We want the biaxial strain in the (0001) plane at which Si3N4 (P6_3/m) has a mean nearest-neighbour distance of 1.7566 Å, to within 0.0010 Å, and we find it with PBE calculations in VASP 6.6.1. Only -1, 0, +1 and +2 % are available as settings for the runs.

At +2 %, the first calculation comes out at 1.7592 Å. With the current value too high, we can use a simple physical fact. Stretching a crystal usually moves its atoms apart. Following this, the search moves to 0 % and obtains 1.7443 Å.

The target sits between what 0 % and +2 % gave, so the next run goes in between, at +1 %, and yields 1.7531 Å. No setting hits the target. The target of 1.7566 Å lies between the results for +1 % and +2 %, two neighbouring settings, yet neither comes within the tolerance. The closest is +2 %, at 1.7592 Å. A straight line between the two results would reach the target at about +1.6 %.